Calculations with vdW-DF in SIESTA 5.4.2 are performed on one candidate at a time to find which of 8 crystals that contain zirconium has a band gap of 3.932 eV, within 0.200 eV. The calculations were carried out on structures that had already been relaxed with r2SCAN. The mean atomic mass is already known for each candidate and is listed in the following table.

\begin{tabular}{lrr}
\hline
candidate & structure & mean atomic mass (u) \\
\hline
ZrHfO4 & Pc & 55.6 \\
ZrHf3O8 & P1 & 62.9 \\
ZrHfTaN3 & I4mm & 82.1 \\
Zr3Hf2N5 & I4/mmm & 70.1 \\
Ba3Zr2HfO9 & P4/mmm & 61.1 \\
Zr4Hf3N7 & C2/m & 71.3 \\
Zr2Hf2TaNbN6 & Amm2 & 74.8 \\
ZrHfO4 & R-3m & 55.6 \\
\hline
\end{tabular}

Earlier results indicate that, within crystals that contain zirconium, the band gap mostly falls as the mean atomic mass rises: those with a higher mean atomic mass have a smaller band gap. The search was directed on this basis.

The first candidate is Zr4Hf3N7, for which a band gap of 0.000 eV is obtained. To raise the result, a crystal with a lower mean atomic mass is selected: ZrHfO4 (Pc) (55.6 u). Its calculation yields 3.849 eV. The target of 3.932 eV is reached within the tolerance, and the search was completed after two runs with this crystal.